This search finds the biaxial strain in the (001) plane that gives Sc5AlN6 (C2/m) a minimum direct gap of 0.701 eV, within 0.005 eV. Each run is a PBE calculation in Quantum ESPRESSO 7.5. Only the settings -0.8, 0, +0.8 and +1.6 % can be computed.

The first run, at 0 %, gives 0.731 eV. This is too high, and a single run does not show which way to go. A second run at +0.8 % gives 0.700 eV. That result meets the target of 0.701 eV within the tolerance. The search stops after two runs. By interpolation, the setting for exactly 0.701 eV is about +0.774 %.